Using BLYP in SIESTA, I looked for the thickness of a hydrogen-capped film with (10-10) faces at which the band gap of SiGe2Sn (P6_3mc) equals 0.858 eV to within 0.050 eV. The structures themselves come from an earlier relaxation with PBEsol. The settings available to me were limited to 3.6, 7.1, 10.7 and 14.3 Å.

At 10.7 Å, the result is 0.503 eV. Too low, but a single run does not show which way the value moves. A second run at 7.1 Å gives 0.860 eV. That is close enough to the target of 0.858 eV, so the search ends after two runs.